**Searching crystals that contain antimony for a target effective electron mass**

Search among 8 crystals that contain antimony for one with an effective electron mass of 0.705 mₑ, with a tolerance of 0.010 mₑ. The effective electron mass of each candidate is calculated in turn, with PBE+D3(BJ) in Quantum ESPRESSO. Previous calculations give these band gaps for the candidates.

| candidate | structure | band gap (eV) |
|---|---|---|
| Rb3Sb | Fm-3m | 0.6 |
| Sb2SeSI2 | Pmc2_1 | 1.3 |
| Sb2Te3 | Pnma | 0.3 |
| BiSbI6 | R3 | 2.1 |
| TlSbO2 | P4mm | 1.1 |
| Cd2SbPS6 | Cm | 1.3 |
| LiSbNF | R3m | 1.4 |
| Sb2S3 | Pnma | 1.2 |

Guiding the choice: in earlier results for crystals that contain antimony, those with a larger band gap mostly had a larger effective electron mass.

Starting with Sb2Te3, the result is 0.201 mₑ. Too low. Next is LiSbNF, which has a larger band gap (1.4 eV), giving 0.705 mₑ. LiSbNF meets the target with 0.705 mₑ, after two runs.